# Screening of crystals of space group C2 for a target formation energy

The question is which of 10 crystals of space group C2 has a formation energy of −1.13 eV/atom, within 0.09 eV/atom. The formation energy is calculated for one candidate at a time with PBEsol in Quantum ESPRESSO 7.5.

For each candidate, the table below gives the volume per atom obtained in previous calculations.

```
candidate     volume per atom (Å³)
Al3BiO6                     13.784
Al2BBiO6                    11.939
Mg3ZnHg2O6                  13.504
In2Au2S3O3                  17.532
Si2GeSnO8                   15.209
ScGaSi2O7                   10.855
TiSi2O6                     14.591
Li6HS2Cl                    16.704
Ga2In4SbAs5                 27.279
MgZn2CdSi2O8                11.945
```

For crystals of space group C2, previous calculations indicate that the formation energy is mostly higher where the volume per atom is larger. The candidates are selected on this basis.

The search begins with MgZn2CdSi2O8. Its formation energy is −2.20 eV/atom.

This is too low, so a crystal with a larger volume per atom is taken next: In2Au2S3O3, with a volume per atom of 17.532 Å³. It gives −0.54 eV/atom.

A straight line through the last two results places the target at a volume per atom of about 15.546 Å³. Of the remaining candidates, Si2GeSnO8 comes nearest (15.209 Å³), and it gives −2.18 eV/atom.

Joining the two most recent results by a straight line indicates a volume per atom of about 16.696 Å³. Among those left, Li6HS2Cl (16.704 Å³) lies nearest and gives −1.13 eV/atom.

This is the crystal that was looked for, and the search stops here.